At which share of Br replaced by Cl does the mean nearest-neighbour distance of Bi2I3Br3 (single layer) reach 2.942 Å, within 0.010 Å? Calculations with PBE in GPAW 26.7.0 answer this. The available settings are 0, 33.3, 66.7 and 100 %, and no other values can be run.

At 66.7 %, the first calculation gives 2.895 Å. Too low so far. To learn which way the value moves, we make a second run at 33.3 %, which gives 2.922 Å.

The linear estimate from the last two runs is about 9 %. The closest setting we can use is 0 %, and there the result is 2.973 Å. Between the neighbouring settings 0 % and 33.3 % the result passes the target of 2.942 Å, but neither of them lands within the tolerance. Of the two, 33.3 % comes closest, giving 2.922 Å. Drawing a straight line between the two results, the target would be reached at about 20 %.